### Finding the biaxial strain in the (0001) plane that gives B5PN4 (R3m) the wanted mean nearest-neighbour distance

For B5PN4 (R3m), we look for the biaxial strain in the (0001) plane at which the mean nearest-neighbour distance comes to 1.5704 Å, allowing 0.0008 Å either way. We use PET-MAD-S 1.6 in UPET 0.3.1 for each calculation. Only the settings -4.5, -3, -1.5 and 0 % can be used for the runs, so we have to pick from this list.

At −3 %, the first calculation gives 1.5778 Å.
Our result is too high, so we need to move the setting. We know that stretching a crystal usually moves its atoms apart. That points us to −4.5 %, which gives 1.5701 Å.
Good, that lies within the tolerance of the target value. The search ends here.